For W2MoSi6 (Immm), which thickness of a film with (001) faces gives a density of states near the Fermi level of 0.36 states/eV per atom within 0.03 states/eV per atom? Calculations with PBE in GPAW answer this. Runs are possible at 4.8, 9.7, 14.5 and 19.4 Å only.

At 14.5 Å, the first calculation gives 0.44 states/eV per atom. Too high, and one point cannot show the trend. Second run at 4.8 Å: 0.90 states/eV per atom. Wrong direction. We move to the other side, to 19.4 Å. Result: 0.35 states/eV per atom. This falls within the tolerance, and the search is done.